**Screening crystals that contain lutetium for a target bulk modulus**

The bulk modulus is to be calculated, candidate by candidate, for 10 crystals that contain lutetium until one matches 149 GPa within 2 GPa. All runs use MACE-MPA-0+D3(BJ) in MACE. The candidates and their mean nearest-neighbour distance, as obtained in earlier calculations, are:

| candidate | structure | mean nearest-neighbour distance (Å) |
|---|---|---|
| LuGaO3 | R32 | 2.05 |
| LuYTa2O8 | P2 | 1.98 |
| K2LaLuTe4 | C2/m | 3.17 |
| LaLuNb2O8 | C2 | 1.98 |
| Lu2ScGaO6 | P-6m2 | 2.03 |
| LuScO3 | C2/m | 2.13 |
| LuYO3 | R3c | 2.19 |
| LuAl2CNO | R-3m | 1.98 |
| LuYAl2O6 | Imm2 | 1.95 |
| LaLuO3 | C2/m | 2.25 |

For crystals that contain lutetium, a lower bulk modulus has mostly been found together with a larger mean nearest-neighbour distance, and the selection relies on this.

The first candidate is LuYAl2O6, with a bulk modulus of 188 GPa. The result exceeds the target. We turn to LuYO3, whose mean nearest-neighbour distance is larger at 2.19 Å, and obtain 150 GPa. The search concludes with this crystal, which matches the target.